Target mean nearest-neighbour distance for TaNbN2 (P-3m1): search over biaxial strain in the (0001) plane

Calculations with PBE in VASP are used to determine the biaxial strain in the (0001) plane at which the mean nearest-neighbour distance of TaNbN2 (P-3m1) equals 2.201 Å, within 0.002 Å. Runs can be performed at -2.4, -1.2, 0, +1.2 and +2.4 %, and at no other setting.

The first run, at 0 %, gives 2.212 Å. It is known that stretching a crystal usually moves its atoms apart. As the value was too high, the search moved to -1.2 %, and the result was 2.202 Å. This meets the target within the tolerance. In total, two runs were needed.